### Mean nearest-neighbour distance of ZrHfMo4N6 (P312) as a function of biaxial strain in the (0001) plane

At which biaxial strain in the (0001) plane does the mean nearest-neighbour distance of ZrHfMo4N6 (P312) reach 2.192 Å, within 0.001 Å? r2SCAN calculations in VASP 6.6.1 are used to find out. Runs are available only at -1, -0.5, 0, +0.5 and +1 %.

At 0 %, the starting point, the result is 2.201 Å. Because stretching a crystal usually moves its atoms apart, a value that is too high calls for a move toward −1 %. That run gives 2.192 Å. This meets the target of 2.192 Å within the allowed deviation. No further runs are needed.